To find where the mean nearest-neighbour distance of TaNbSe2S2 (P3m1) equals 2.497 Å within 0.002 Å, we vary the biaxial strain in the (0001) plane and calculate each setting with PBE+D3(BJ) in VASP. We compute this quantity only at -3, -1.5, 0, +1.5 and +3 %.

The first run, at 0 %, gives 2.507 Å. Because stretching a crystal usually moves its atoms apart and the present value is too high, we choose -3 % as the next setting. It gives 2.486 Å. A straight line through the last two runs reaches the target at about -1.4 %. The nearest available setting, -1.5 %, gives 2.496 Å. The result meets the tolerance, and no further runs are needed.